### Finding the pressure that gives HfPbSO2 (P4/mmm) a wanted lattice parameter a

The task: find the pressure at which HfPbSO2 (P4/mmm) has a lattice parameter a of 4.075 Å, to within 0.003 Å. Each run is a PBE calculation in CP2K. Keep in mind that runs can be done at 0, 2.5, 5, 7.5 and 10 GPa and nowhere in between.

Start with 0 GPa: the result is 4.121 Å. So far the result is too high. We know that pressure usually shortens the lattice parameters, so we move to 5 GPa and get 4.082 Å. That step went the right way but not far enough, so we go on to 10 GPa. It gives 4.048 Å. The results at 5 GPa and 10 GPa bracket the target. A run at 7.5 GPa, between the two, gives 4.065 Å. The target of 4.075 Å lies between the results for 5 GPa and 7.5 GPa, yet both miss the tolerance. We therefore report 5 GPa, the closer one, with 4.082 Å. Drawing a line between the two results, we would reach the target near 6.0 GPa.

All runs described so far are collected in the following table in the order of calculation.

\begin{tabular}{lr}
\hline
pressure (GPa) & a (Å) \\
\hline
0 & 4.121 \\
5 & 4.082 \\
10 & 4.048 \\
7.5 & 4.065 \\
\hline
\end{tabular}